# Finding the biaxial strain in the (0001) plane that sets the in-plane stress of MoTe2 (P6_3/mmc)

This search looks for the biaxial strain in the (0001) plane at which the in-plane stress of MoTe2 (P6_3/mmc) comes to -2.9 GPa, within 0.5 GPa. Each run uses LDA in CP2K. Only the values -3, -1.5, +1.5 and +3 % can be sampled in the calculations.

The first run, at +1.5 %, gives 2.4 GPa.

The value is too high at this point. We moved to -3 %, since more stretching needs more tensile stress. The new value is -5.6 GPa.

The last two runs, joined by a straight line, point to about -1.5 %. At -1.5 %, the nearest available setting, the result is -2.6 GPa.

This is within the tolerance of the target. The search ends here.